Which of 11 crystals of three elements has an effective hole mass of 0.903 mₑ, within 0.060 mₑ? Candidates are calculated one by one, using LDA in CP2K 2026.2. The crystal structures were relaxed beforehand with PBEsol.

Earlier calculations give the following values of band gap for the candidates.

| candidate | structure | band gap (eV) |
|---|---|---|
| Rb2GeSe3 | C2/m | 1.2 |
| Sc3InN4 | R-3m | 0.5 |
| GeSn3O8 | C2/m | 0.7 |
| In2CdS4 | spinel | 0.9 |
| ZnSiO3 | Ibam | 3.5 |
| MgSnO3 | R-3 | 2.6 |
| SnSiO4 | C222_1 | 2.9 |
| Al2InAs3 | C222 | 1.0 |
| YAl4N5 | I4/m | 2.3 |
| AlGa3O6 | R3 | 3.2 |
| Mg3SeS2 | P31m | 2.7 |

The selection draws on earlier results for crystals of three elements, in which a larger band gap has mostly been accompanied by a larger effective hole mass. We began with MgSnO3, which gives 1.884 mₑ. Being too high, this points towards a smaller band gap. The candidate Rb2GeSe3, with a band gap of 1.2 eV, gives 1.407 mₑ. Since the value is too high, the search moves to a smaller band gap and takes Sc3InN4 (0.5 eV), which yields 0.388 mₑ. The straight line through the two latest results meets the target at a band gap of about 0.9 eV. Among the remaining crystals In2CdS4, with 0.9 eV, is closest, and its result is 0.931 mₑ. This crystal meets the requirement, and no further candidates need checking.